**Selecting a crystal by lattice thermal conductivity at 300 K from a set of crystals that contain arsenic**

The task is to pick from 9 crystals that contain arsenic the one whose lattice thermal conductivity at 300 K comes within 4 W/(m K) of 37 W/(m K). Calculations with PET-OMat-S in UPET 0.3.1 are run for one candidate at a time. The table below lists, for each candidate, the Debye temperature obtained in earlier calculations.

```json
[
  {"candidate": "GaAlAs2", "structure": "R3m", "elastic Debye temperature (K)": 348.12},
  {"candidate": "In2AsP", "structure": "P3m1", "elastic Debye temperature (K)": 257.05},
  {"candidate": "Al4CdAs4Se", "structure": "R3m", "elastic Debye temperature (K)": 328.84},
  {"candidate": "AlBAsN", "structure": "R3m", "elastic Debye temperature (K)": 682.51},
  {"candidate": "In4SbAs2P", "structure": "R3m", "elastic Debye temperature (K)": 220.70},
  {"candidate": "GaAlAs2", "structure": "Pmn2_1", "elastic Debye temperature (K)": 347.44},
  {"candidate": "Ga6AsN5", "structure": "P31m", "elastic Debye temperature (K)": 529.49},
  {"candidate": "B5SbAs3P", "structure": "R3m", "elastic Debye temperature (K)": 631.73},
  {"candidate": "Al4Sb3As", "structure": "P3m1", "elastic Debye temperature (K)": 293.88}
]
```

To guide the choice, we use what earlier results for crystals that contain arsenic show, namely that a higher Debye temperature usually comes with a higher lattice thermal conductivity at 300 K.

Beginning with Al4Sb3As, we find 23 W/(m K).

Since the result is too low, we choose Al4CdAs4Se, whose Debye temperature of 328.84 K is higher. The calculation gives 13 W/(m K).

With Al4CdAs4Se the value moved the wrong way, which shows that the Debye temperature is not the only thing that matters. We carry on. Since the result is too low, we choose GaAlAs2 (R3m), whose Debye temperature of 348.12 K is higher. The calculation gives 34 W/(m K).

This is the crystal we were looking for, and it took three runs to find it.